## A crystal with a prescribed surface energy from among films with (11-20) faces

The question here is which of 11 films with (11-20) faces has a surface energy of 0.471 J/m², to within 0.050 J/m². I calculated the surface energy of the candidates one after another with SevenNet-l3i5, using SevenNet. From earlier calculations, I compiled the mean nearest-neighbour distance of all candidates, as listed below.

```
candidate          crystal structure   film  mean nearest-neighbour distance (Å)
LiTaO3(11-20)                    R3c  7.7 Å                                1.917
CoPtSi4(11-20)                  R-3m  3.9 Å                                2.318
AlIn2As3(11-20)                 P3m1  8.5 Å                                2.569
NiTe(11-20)                NiAs type  7.9 Å                                2.534
Al4GaAs5(11-20)                  R3m  6.1 Å                                2.458
CrCuS2(11-20)                    R3m  6.9 Å                                2.268
Ti3NbAl2C2(11-20)               P3m1  6.1 Å                                2.219
CaCuP(11-20)                P6_3/mmc  8.1 Å                                2.473
WN(11-20)                    WC type  8.6 Å                                2.121
GaP(11-20)                  wurtzite  5.8 Å                                2.344
GaBiTeO6(11-20)                 P312  5.2 Å                                1.919
```

I chose candidates using a trend seen in earlier results for films with (11-20) faces: those with a larger mean nearest-neighbour distance mostly have a lower surface energy. I started the search with LiTaO3(11-20), whose surface energy came out as 1.214 J/m². The result lies above the target, which calls for a larger mean nearest-neighbour distance. I took CrCuS2(11-20), at 2.268 Å, and its calculation gave 0.498 J/m². This agrees with 0.471 J/m² within the tolerance, so no further candidates needed to be examined.